## Search among crystals that contain cobalt for a specified formation energy

Question: which of 11 crystals that contain cobalt has a formation energy of -1.35 eV/atom, within 0.08 eV/atom? The formation energy is calculated for one candidate at a time with r2SCAN+rVV10 in the unnamed code. For each candidate, the mean nearest-neighbour distance is already known from earlier calculations:

```
candidate   structure  mean nearest-neighbour distance (Å)
Co4W             I4/m                               2.4369
MgCd3Co2O6       P31m                               2.0065
MgCo2O4          Cmcm                               1.9063
Li2MnCoP2       P-4m2                               2.3345
TaCo2Ru        P4/mmm                               2.6085
ZrCoGe2        P4/nmm                               2.5358
In8CoCuPd2     I4/mmm                               2.6735
HfCoF6          Fm-3m                               1.9977
Al2CoIr       Heusler                               2.5250
CoCuAgSn         Pmmm                               2.6345
TaCo5            C2/m                               2.4397
```

Earlier results for crystals that contain cobalt show that those with a larger mean nearest-neighbour distance mostly have a higher formation energy. This guides the choice of candidates.

First up is Co4W, at 0.11 eV/atom.

The value is above target. A smaller mean nearest-neighbour distance should help, so MgCd3Co2O6 (mean nearest-neighbour distance 2.0065 Å) was run next and gives -1.39 eV/atom.

Since this crystal fits, the search stops after two runs.